# Finding the share of N replaced by S at which NbN (WC type) reaches a target lattice parameter a

For NbN (WC type), which share of N replaced by S brings the lattice parameter a to 2.9897 Å, within 0.0050 Å? We calculate it with MACE-MPA-0, using MACE 0.3.16. Any run has to use one of 0, 5.56, 12.5 and 25 %. Settings in between are not available.

Run one, at 5.56 %: 2.9769 Å. The value falls short, but one run gives no direction. At 25 % we get 3.0517 Å. Since 5.56 % and 25 % bracket the target, the next run is at 12.5 %, between them: 3.0022 Å. 5.56 % and 12.5 % are neighbouring settings, and the target of 2.9897 Å lies between their results. Neither result is within the tolerance, though. The closer one is 12.5 %, at 3.0022 Å. A straight line between the two results reaches 2.9897 Å at about 9.1 %.

All the runs so far appear below, from first to last.

```
share replaced (%)	a (Å)
5.56	2.9769
25	3.0517
12.5	3.0022
```